The task is to find a crystal with a Debye temperature of 333.2 K among 8 crystals of space group R-3m. A result within 20.0 K counts. We run PET-OMat-S in UPET 0.3.1, one candidate at a time. Each candidate's mean atomic mass is known in advance. The table gives it:

```
candidate    mean atomic mass (u)
TaB2                         67.5
Zr2FeAu3                    138.2
TlPb                        205.8
Cs2ZrZn3F12                  43.4
Al4NiIrRu2                   70.1
Sc3Al4GaN8                   26.5
AlPt                        111.0
Ti3Mo2N5                     40.6
```

We can use a trend seen in crystals of space group R-3m. Those with a higher mean atomic mass mostly have a lower Debye temperature. Candidate one is TaB2, with a result of 638.7 K. Since the value exceeds the target, the next candidate should have a higher mean atomic mass. This is Zr2FeAu3, at 138.2 u, which yields 221.2 K. A linear estimate from the last two results points to a mean atomic mass near 119.2 u. The closest remaining candidate is AlPt, with 111.0 u. Its result is 234.1 K. Since the value is too low, a crystal with a lower mean atomic mass is chosen next. This is Al4NiIrRu2, with 70.1 u, and it gives 506.5 K. The search is over, and it found no match. Keep in mind what the rule told us. The wanted mean atomic mass lies between 70.1 u and 111.0 u. Every untried candidate falls outside this range. For reference, AlPt gave the closest result, 234.1 K.